At which biaxial strain in the (10-10) plane does the density of AgBiSe2 (R-3m) come to 7.78 g/cm³, to within 0.01 g/cm³? Calculations with PBE in VASP are used to find out. Only the settings -0.8, 0, +0.8 and +1.6 % can be run.

At 0 %, the calculated value is 7.80 g/cm³. The current result is too high. Since stretching a crystal usually lowers its density, the next run uses +0.8 %, on the side this indicates. It gives 7.74 g/cm³. No setting satisfies the tolerance. The neighbouring settings 0 % and +0.8 % bracket the target of 7.78 g/cm³, and of these 0 % comes closest, with 7.80 g/cm³. Interpolating linearly between them places 7.78 g/cm³ at about +0.27 %.